This brief records a search for the share of Na replaced by Li that brings the lattice parameter c of NaS (P-62m) to 5.33 Å, to within 0.03 Å, using PET-OMat-S as implemented in UPET. Only the settings 0, 33.3, 66.7, 83.3 and 100 % are accessible to the calculations.

The first run, at 33.3 %, gives 5.23 Å. The value falls short of the target, and one run alone does not indicate the direction of change. A second run at 66.7 % yields 5.09 Å. The straight line through the previous two results meets the target at about 9 %. Taking the nearest available setting, 0 %, the value obtained is 5.39 Å. The results for the adjacent settings 0 % and 33.3 % enclose the target of 5.33 Å, yet both lie outside the tolerance. The search thus ends without a match. The better of the two is 0 %, at 5.39 Å. Linear interpolation between the results indicates a crossing at about 12 %.